The task is to find the strain along [010] under uniaxial stress at which TiTa3Si8 (C222) has a mean nearest-neighbour distance of 2.57 Å, within 0.01 Å. Calculations with PBEsol, run in VASP 6.6.1, provide the answer. The available runs cover -2.4, -1.2, 0, +1.2 and +2.4 % and nothing in between.

The search opens at 0 %, where the result is 2.54 Å. So far the result is too low, and stretching a crystal usually moves its atoms apart. That points the search toward +2.4 %, where the value becomes 2.57 Å. This lies close enough to the target to end the search.